**Screening tantalum-doped crystals that contain silicon for a target change in volume per atom**

From a set of 11 tantalum-doped crystals that contain silicon, a crystal with a change in volume per atom of −1.42 % is sought, with a tolerance of 0.10 %. The change in volume per atom is computed for one candidate at a time using PBEsol in the unnamed code. Earlier calculations provide the distance to the site's neighbours for every candidate, as summarised in the following table.

| candidate | crystal structure | defect | mean distance to neighbours (Å) |
|---|---|---|---|
| Ti3VSi4 | Pmmm | Ta-doped, cell of 32 atoms | 2.745 |
| TiSi2O6 | C222 | Ta-doped, cell of 36 atoms | 1.897 |
| ScCuSi | P-62m | Ta-doped, cell of 27 atoms | 2.936 |
| Nb3Si | Pm-3n | Ta-doped, cell of 32 atoms | 2.937 |
| MoSi2 | I4/mmm | Ta-doped, cell of 27 atoms | 2.625 |
| ThCr2Si2 | I4/mmm | Ta-doped, cell of 25 atoms | 3.114 |
| BaSi2 | CdI2 type | Ta-doped, cell of 27 atoms | 2.778 |
| Ti2CuAuSi4 | P-4m2 | Ta-doped, cell of 32 atoms | 2.787 |
| Ti4Si3Ge | Fmmm | Ta-doped, cell of 32 atoms | 2.770 |
| NbNiSi | half-Heusler | Ta-doped, cell of 24 atoms | 2.395 |
| ZrSiO4 | I4_1/amd | Ta-doped, cell of 48 atoms | 2.155 |

In earlier results for tantalum-doped crystals that contain silicon, those with a larger distance to the site's neighbours have mostly shown a smaller change in volume per atom. The search makes use of this relation when selecting candidates.

Ta-doped Ti4Si3Ge is taken as the first candidate. The calculated change in volume per atom is 0.60 %. Being above the target, this result points to a crystal with a larger distance to the site's neighbours. Ta-doped ThCr2Si2, whose distance to the site's neighbours is 3.114 Å, gives −4.54 %. Fitting a straight line to the last two points gives a distance to the site's neighbours of roughly 2.905 Å for the target. Among the candidates left, Ta-doped ScCuSi, with 2.936 Å, is closest. Its result is −1.38 %. The value agrees with the target of −1.42 % within the tolerance, so this crystal is the one being looked for.